Using PBEsol in the unnamed plane-wave code, we look for the strain along [001] under uniaxial stress that brings the mean nearest-neighbour distance of BaSrTi2O6 (P4/mmm) to 2.123 Å, with a tolerance of 0.001 Å. The available settings are limited to -1, -0.5, 0, +0.5 and +1 %.

We start at 0 % and get 2.117 Å. Our current value is too low, and stretching a crystal usually moves its atoms apart. The search therefore moves to +1 %, which gives 2.123 Å. That does it: +1 % gives 2.123 Å, close enough to the target of 2.123 Å. In all, we made two runs.